The task is to find out at which pressure the volume per atom of Ba2ZrSnO6 (Fm-3m) equals 14.01 Å³, within 0.03 Å³, using calculations with rigid-ion Morse in LAMMPS 22 Jul 2025. We can only run the calculations at the following settings: 0, 2, 4, 6 and 8 GPa. Values in between are not available.

For a start, we try 0 GPa, which gives 14.40 Å³. The current result is too high. We can use what we know, namely that pressure lowers the volume per atom, to pick 2 GPa as the next setting. It gives 14.23 Å³.

With a straight line through the two latest results, we expect the target near 4.6 GPa. The nearest setting we have is 4 GPa, and there we get 14.07 Å³. We moved in the right direction, but not far enough yet. The next run is at 6 GPa, and it gives 13.92 Å³. Neither 4 GPa nor 6 GPa gets within the tolerance, even though the target of 14.01 Å³ lies between their results and no setting lies between them. We take 4 GPa as the closest, with 14.07 Å³. For a rough idea, a straight line between the two results meets the target at about 4.8 GPa.